# Finding the strain along [001] under uniaxial stress that gives PtIrWMo (Pmm2) the wanted uniaxial stress

We look for the strain along [001] under uniaxial stress that gives PtIrWMo (Pmm2) a uniaxial stress of −9.67 GPa, within 0.90 GPa, using MACE-MPA-0 calculations in MACE. You may choose from -2, -1, +1 and +2 %, and no other settings are possible.

The search begins at +1 %, which gives 4.54 GPa. So far the result is too high, and it is known that more stretching needs more tensile stress. The search therefore continues with −1 % and obtains −4.93 GPa. Taking a straight line through the last two points, the target falls at about −2.0 %. Running at the nearest setting, −2 %, gives −10.22 GPa. The target of −9.67 GPa is now met within the tolerance, and the search is complete.